### Search over strain along [100] under uniaxial stress for a target density in SnSiO4 (P2_1)

Goal: a density of 3.90 g/cm³ (within 0.01 g/cm³) for SnSiO4 (P2_1), reached by changing the strain along [100] under uniaxial stress. Calculations were done with r2SCAN in VASP. The possible settings were 0, +1.2, +2.4 and +3.6 %, and runs were restricted to these.

The search began at 0 %. The result was 4.01 g/cm³. Because stretching a crystal usually lowers its density and the last result was too high, the next setting followed directly: +2.4 %. Its run gave 3.94 g/cm³. Drawing a straight line through the last two results put the target near +3.8 %. The closest setting we could use was +3.6 %. It gave 3.90 g/cm³. The value was within the tolerance, so we stopped after three runs.